Here I looked for the strain along [111] under uniaxial stress that gives BAs (zinc blende) a volume per atom of 13.775 Å³, allowing a deviation of 0.020 Å³. All runs used PBEsol in VASP 6.6.1. Keep in mind that we can only run the calculations at 0, +1.2, +2.4 and +3.6 %, so the answer has to be one of those settings.

I started at 0 %, which gives 13.632 Å³.

The current result is too low, and stretching a crystal usually gives it more volume. Putting those two together, the next setting to try was +1.2 %. It gave 13.761 Å³. This is close enough to the target of 13.775 Å³, and the search ends after two runs.